The task is set for Mg2Zn4Se5S (P3m1). At which biaxial strain in the (0001) plane does its density come to 4.19 g/cm³, within 0.01 g/cm³? Calculations with PBE in VASP are used to answer this. Available settings: -0.8, 0, +0.8 and +1.6 %. No other settings can be run.

First, 0 % is tried. It gives 4.24 g/cm³. +1.6 % is chosen next. The reason is that the current value is too high and stretching a crystal usually lowers its density. The run at +1.6 % gives 4.15 g/cm³.

A straight line through the last two runs reaches the target at about +0.89 %. The nearest available setting is +0.8 %. It gives 4.19 g/cm³. With this, the tolerance is met after three runs. No further runs are made.